# A wanted maximum atomic spin moment among crystals of space group P3m1

Among 8 crystals of space group P3m1, the one with a maximum atomic spin moment of 6.488 μB, within 0.200 μB, is sought. The maximum atomic spin moment is calculated for one candidate at a time, with PBEsol in VASP.

Earlier calculations give the following values of density of states near the Fermi level for the candidates.

\begin{tabular}{lr}
\hline
candidate & DOS within 0.2 eV of the Fermi level (states/eV per atom) \\
\hline
Ti2Sn2Pb3C3 & 0.8 \\
Ni2AgIr3 & 1.3 \\
CoCu2Pt3 & 0.7 \\
CoCuAg & 0.9 \\
EuZn2BiP & 0.4 \\
Co3SnO4 & 0.9 \\
Co8NiRu & 1.0 \\
EuZn2AsP & 0.7 \\
\hline
\end{tabular}

Earlier results are available for crystals of space group P3m1. They show that those with a higher density of states near the Fermi level mostly have a smaller maximum atomic spin moment, and the candidates are chosen accordingly. The first candidate is Co8NiRu. Its maximum atomic spin moment comes out as 1.661 μB. This is too low. So a crystal with a lower density of states near the Fermi level is taken next: EuZn2BiP, with 0.4 states/eV per atom. It gives 6.572 μB. This crystal is accordingly the one looked for, and no further crystals are examined.